We calculate the work function of 9 films that contain mercury one by one with r2SCAN in the unnamed code until one lands within 0.05 eV of 2.92 eV. Earlier calculations give the mean nearest-neighbour distance of each candidate, as listed below.

```
candidate          crystal structure                     film  mean nearest-neighbour distance (Å)
Y4InAgHg2(11-20)                R-3m                    5.2 Å                                3.038
MgHgS2(110)                   P4/mmm                   16.3 Å                                2.640
Cd5HgO6(010)                    C2/m                   10.0 Å                                2.280
KHg2(100)                       Imma                    7.6 Å                                3.247
ZnHgPd2(101)                       –   9 Å, Hg at the surface                                2.609
Au9HgSn2(100)                     C2                   13.1 Å                                2.799
TiCo2Hg(110)                 Heusler                    8.6 Å                                2.421
Al21Ag5Hg2(11-20)                  –  10 Å, Hg at the surface                                2.736
ThHg2(11-20)                P6_3/mmc                    4.8 Å                                3.215
```

Among films that contain mercury, those with a larger mean nearest-neighbour distance mostly have a smaller work function, according to earlier results. We use this to choose the next candidate. Starting with Cd5HgO6(010), we obtain 4.87 eV. Too high. The next choice is KHg2(100), with a larger mean nearest-neighbour distance of 3.247 Å, and it returns 2.92 eV. The result lies within the tolerance, so this is the crystal we look for, found after two runs.